The task here is to find the thickness of a film with (001) faces at which LaSb (rock salt) has a mean nearest-neighbour distance of 3.187 Å, allowing 0.001 Å either way. The calculations use PBEsol in VASP. For this question, I am limited to 9.7, 12.9, 16.1 and 19.4 Å.

My first run is at 9.7 Å. The result is 3.183 Å. At the extreme setting I started from, the result was too low. With just one direction left open, 16.1 Å is next, and it gives 3.191 Å.

Somewhere between 9.7 Å and 16.1 Å the target must be reached, so I run 12.9 Å next. The result is 3.187 Å. This result lies within the tolerance of the target value, so no further run is needed.

Here, in the order in which I made them, are all the runs discussed so far.

```json
[
  {"thickness (Å)": 9.7, "mean nearest-neighbour distance (Å)": 3.183},
  {"thickness (Å)": 16.1, "mean nearest-neighbour distance (Å)": 3.191},
  {"thickness (Å)": 12.9, "mean nearest-neighbour distance (Å)": 3.187}
]
```